Among 10 crystals of space group Cmmm, one with a band gap of 2.420 eV to within 0.100 eV was sought. Candidates were calculated one at a time with r2SCAN+rVV10 in VASP. The geometries used here come from an earlier relaxation with PBEsol.

Below, the candidates are listed together with their mean atomic mass, which is known beforehand.

```
candidate   mean atomic mass (u)
La3ScAl2O9                    44
NbVS4                         45
ZrHf3S8                       74
AgW3                         165
ZrHf3Se8                     105
ZrTiO4                        34
ZrHf3O8                       63
TiTeO4                        40
W2MoO9                        51
LaIn2Pd                      119
```

Since, for crystals of space group Cmmm, a higher mean atomic mass has mostly been found together with a smaller band gap, this trend served as a guide for the choice.

The first candidate is NbVS4, with a calculated band gap of 0.000 eV. Since the value falls short, a candidate with a lower mean atomic mass comes next. That is ZrTiO4 (34 u), which gives 2.483 eV. For ZrTiO4, the value of 2.483 eV agrees with 2.420 eV within the tolerance.